Which of 9 crystals of space group I-4 that contain nitrogen has a band gap of 1.227 eV, within 0.100 eV? To find out, I calculated the band gap for one candidate at a time. I used LAK in VASP. These calculations start from structures that had already been relaxed with r2SCAN. The mean atomic mass does not need to be calculated. The table lists it for every candidate.

```
candidate  mean atomic mass (u)
AlIn2AsN4                  48.4
HfSn5N8                    63.1
In4As2PN                   81.8
YAlIn2N4                   50.2
ScAlIn2N4                  44.7
AlIn2BN4                   40.4
SiGe5N8                    35.9
HfSi5N8                    30.8
Al4As2PN                   37.8
```

We use a trend to guide the search. For crystals of space group I-4 that contain nitrogen, earlier results link a higher mean atomic mass to a smaller band gap in most cases.

For the first run, I chose In4As2PN. Its calculated band gap is 0.267 eV.

Since the value is too low, the search moves to a lower mean atomic mass. The next candidate is YAlIn2N4, with 50.2 u. It gives 1.824 eV.

Following a linear estimate, the target should lie at a mean atomic mass of about 62.3 u. No remaining crystal is closer to this than HfSn5N8, at 63.1 u. Its result is 1.109 eV.

After three runs, no matching crystal was found. The search rule and the earlier results set the expected mean atomic mass between 50.2 u and 63.1 u. However, no untried candidate has a mean atomic mass in this interval. The nearest result belongs to HfSn5N8, with a value of 1.109 eV.